**Search over strain along [100] under uniaxial stress for a target transverse strain in CoNi2Cu3Sn2 (Pm)**

The question for this part of the work was at what strain along [100] under uniaxial stress the transverse strain of CoNi2Cu3Sn2 (Pm) comes to 0.56 %, within 0.10 %. We answered it with MACE-MPA-0 calculations in MACE 0.3.16. Our runs are restricted to -3, -1.5, +1.5 and +3 %, which means any answer must come from among these points.

At +1.5 %, the first calculation returned −0.48 %. The value obtained so far was too low, and since a crystal that is stretched in one direction usually shrinks across it, the search moved to −1.5 %, which gave 0.51 %. This lies within the tolerance, so the search ended here after two runs.